Which strain along [0001] under uniaxial stress yields a volume per atom of 12.900 Å³ (within 0.010 Å³) for CdSnO3 (R-3)? We answer with LDA calculations in SIESTA 5.4.2. Only -1.5, 0, +1.5 and +3 % are available as settings for the runs.

At 0 %, the first calculation yields 12.707 Å³.

The current result is too low. We use the fact that stretching a crystal usually gives it more volume and choose +3 % as the next setting. This run gives 12.898 Å³. That is close enough to the target 12.900 Å³, and the search ends. It takes two runs in total.